The task is to pick out, from 13 single layers, a crystal whose electron affinity is 2.847 eV within 0.070 eV. Candidates are run one after another with PBE0@PBE in GPAW 26.7.0. Before these runs the structures were relaxed with a different method, r2SCAN+D3(BJ). Table of band gaps for the candidates, taken from earlier calculations:

| candidate | band gap (eV) |
|---|---|
| GaS | 3.963 |
| AlCl3 | 7.860 |
| GaSe | 3.588 |
| HfSeS | 2.346 |
| Bi2Se3 | 2.033 |
| As2Se3 | 3.307 |
| SbBr3 | 4.574 |
| BiClO | 4.465 |
| AuBr | 3.669 |
| W3MoS8 | 3.069 |
| In2Te5 | 2.394 |
| PbI2 | 3.969 |
| Bi2Sb4Te3Se6 | 1.782 |

Within single layers, earlier results suggest that a larger band gap mostly means a smaller electron affinity. Candidates picked with that in mind.

For PbI2, taken first, the calculated electron affinity is 3.267 eV. The value is too high, so the next pick has a larger band gap. SbBr3, with 4.574 eV, gives 3.248 eV. Result above target. Next candidate AlCl3, whose band gap of 7.860 eV is larger. It gives 1.419 eV. Stopping the search here. Judging by the results and the rule behind the search, the wanted band gap should lie between 4.574 eV and 7.860 eV, and there is no untried candidate in that range. Closest so far is SbBr3 at 3.248 eV, against a target of 2.847 eV.